The question is which biaxial strain in the (001) plane gives Al3InN4 (Pm) an effective hole mass of 0.695 mₑ, within 0.002 mₑ. It was answered by calculations with PBE in VASP 6.6.1. Calculations are available only at the following settings: 0, +1.5, +3 and +4.5 %.

At 0 %, the starting point, the result is 0.689 mₑ. The first run sat at one end of the available settings and its value came out too low. That leaves only the settings on one side, so the next run uses +1.5 %, which gives 0.695 mₑ. This is within the tolerance of the target, so the search stops here after two runs.